Here the search runs over crystals, not settings: 15 crystals that contain manganese, each calculated in turn with r2SCAN in the unnamed plane-wave code, until one has a maximum atomic spin moment of 3.686 μB within 0.070 μB.

Each candidate's volume per atom is known from earlier calculations and is shown below.

| candidate | structure | volume per atom (Å³) |
|---|---|---|
| MnCo2Sn | Heusler | 13.175 |
| V2MnCdO7 | C2 | 13.218 |
| La2MnNiO6 | R-3 | 11.545 |
| MnCo5Pt2 | I4/mmm | 12.604 |
| MnAg4Sn | R3m | 19.186 |
| MnAg | CsCl type | 16.671 |
| Mn3Ga2InNi6 | P-3m1 | 12.589 |
| Mn2Pt3Ir3B2 | P4mm | 14.032 |
| Mn3Cd2Re3Ge4 | Cmmm | 17.680 |
| MnO | wurtzite | 13.527 |
| MnPbO2 | Cmcm | 17.831 |
| Li2MgMn3O8 | R-3m | 9.758 |
| MnIn2O4 | spinel | 13.154 |
| Mn2GaAgTe4 | I-42m | 31.323 |
| Na2MnN2 | P-3m1 | 13.939 |

Earlier results for crystals that contain manganese show that those with a larger volume per atom mostly have a larger maximum atomic spin moment. We use this to guide the choice. The first candidate is Mn2Pt3Ir3B2, with a maximum atomic spin moment of 4.437 μB. Too high. We pick a crystal with a smaller volume per atom, Li2MgMn3O8 (9.758 Å³), and get 2.537 μB. The last two results give a linear estimate of about 12.343 Å³ for the volume per atom. Of the remaining crystals, Mn3Ga2InNi6, at 12.589 Å³, is nearest, and it gives 3.727 μB. This is the crystal we were looking for.